## Target net spin moment per atom of BeSe (zinc blende): scan over share of Be replaced by Mn

The net spin moment per atom of BeSe (zinc blende) was to be brought to 0.572 μB, within 0.090 μB, by choice of the share of Be replaced by Mn. The runs used r2SCAN in VASP. No runs were possible between or beyond the listed settings, which were 25, 50, 75 and 100 %.

The search began at 75 %, which gave 1.875 μB.
The value was too high. With only one run, the direction was unknown, so a second run followed at 50 %, giving 1.250 μB.
A straight line through the last two runs reached the target at about 23 %. The nearest setting available, 25 %, gave 0.625 μB.
This was close enough to 0.572 μB, and the search was closed after three runs.